This page records a search for the pressure at which the density of Al5NiCuPt2 (P3m1) comes to 7.63 g/cm³, with a tolerance of 0.01 g/cm³. All runs use PBEsol in VASP 6.6.1. The runs are restricted to 0, 1.5, 3 and 4.5 GPa. No other settings can be used.

The search begins with a run at 0 GPa, giving 7.39 g/cm³. The value so far is too low. Since pressure raises the density, the next run moves to 1.5 GPa, which gives 7.48 g/cm³. On a straight line through the two most recent points, the target would be met at about 4.0 GPa. The closest available setting, 4.5 GPa, gives 7.64 g/cm³. This meets the target of 7.63 g/cm³ within the tolerance, so no further runs are needed.